Finding the pressure that gives Ba2SnO4 (I4/mmm) a set volume per atom

At which pressure does the volume per atom of Ba2SnO4 (I4/mmm) come to 15.72 Å³, within 0.03 Å³? We find out with rigid-ion Morse in LAMMPS. We can run the calculation only at 0, 1.5, 3 and 4.5 GPa.

At 3 GPa the calculation gives 15.91 Å³.
Our current result is too high. Because pressure lowers the volume per atom, we choose 4.5 GPa next. That run gives 15.72 Å³.
This meets the target of 15.72 Å³. The search ends.